Among 12 crystals of space group Imm2 that contain phosphorus, I searched for one with a bulk modulus of 74 GPa, to within 4 GPa, calculating candidates one by one with PET-OMat-S in UPET.

I list the formation energy of each candidate here, as known from earlier calculations.

\begin{tabular}{lr}
\hline
candidate & formation energy (eV/atom) \\
\hline
GaIn4As3P2 & -0.25 \\
Ga2SbAsP2 & -0.09 \\
TaVP2 & -0.83 \\
HfVAsP & -0.72 \\
Ga3Sb2P & -0.20 \\
Ga3SbAsP & -0.25 \\
GaInBP3 & -0.08 \\
Al7Sb4P3 & -0.29 \\
AlGa2AsP2 & -0.45 \\
TiVP2 & -0.91 \\
GaIn2SbP2 & -0.21 \\
AlIn4P5 & -0.31 \\
\hline
\end{tabular}

In earlier results for crystals of space group Imm2 that contain phosphorus, the formation energy and the bulk modulus mostly move in opposite directions, with a higher formation energy usually meaning a lower bulk modulus. This guides my choice. My first calculation is for Ga3Sb2P. The result is 51 GPa. The value falls short, so the next candidate is AlIn4P5, with the lower formation energy of −0.31 eV/atom. I get 63 GPa. Going by a straight line through the last two results, the target lies near a formation energy of −0.41 eV/atom. The closest remaining candidate is AlGa2AsP2, at −0.45 eV/atom, which gives 72 GPa. The result is close enough to 74 GPa, which makes this the crystal I was after.